I looked for the biaxial strain in the plane normal to [001] at which the band gap of InP (zinc blende) reaches 0.85 eV, within 0.02 eV, by calculating it with r2SCAN in the unnamed code. Only 0, +0.5, +1, +1.5, +2, +2.5 and +3 % can be used as settings.

I started at +3 %, which gives 0.68 eV. The value from the first run, taken at an end of the range, was too low. The settings left to try all lie on the same side of it. Of these, +1.5 % is next, with a result of 0.85 eV. This falls within the tolerance, which ends the search after two runs.